Tuning the ionisation energy of SnC (zinc blende) by thickness of a hydrogen-capped film with (110) faces

Sought: the thickness of a hydrogen-capped film with (110) faces that gives SnC (zinc blende) an ionisation energy of 5.017 eV ± 0.020 eV. Method: PBE+D3(BJ). Program: SIESTA 5.4.2. Calculations are available only at 3.6, 5.3, 7.1 and 8.9 Å.

Run 1: 7.1 Å, result 4.582 eV. The result lies below the target. To find out which way the value moves, a run at 8.9 Å is made, giving 4.519 eV.

The value moved away from the target. A run at 3.6 Å, on the opposite side, gives 5.005 eV. This meets the target within the tolerance. No further runs were made.